# Search for the share of Te replaced by S that gives AgInTe2 (I-42d) a target volume per atom

The search concerns AgInTe2 (I-42d): which share of Te replaced by S gives a volume per atom of 32.892 Å³, within 0.500 Å³? It is carried out with r2SCAN in VASP 6.6.1. Runs can be performed at the following settings only: 0, 25, 50, 75 and 100 %.

The first run is made at 100 %. Result: 24.588 Å³. An extreme setting was used first and produced a result below the target. Only one side of the range is left to search. 50 % gave 28.925 Å³. A straight line through the two latest results meets the target at about 4 %. The setting 0 % is taken as nearest and gives 34.053 Å³. The target is enclosed by the runs at 0 % and 50 %, so 25 % is run next and gives 31.398 Å³. The results of 0 % and 25 %, two neighbouring settings, lie on either side of 32.892 Å³. Neither is within the tolerance, so no setting is found. The nearer result is that of 0 %, 34.053 Å³. Interpolating linearly gives an estimate of about 11 %.

For reference, the runs are tabulated below in the order in which they were made.

| share replaced (%) | volume per atom (Å³) |
|---|---|
| 100 | 24.588 |
| 50 | 28.925 |
| 0 | 34.053 |
| 25 | 31.398 |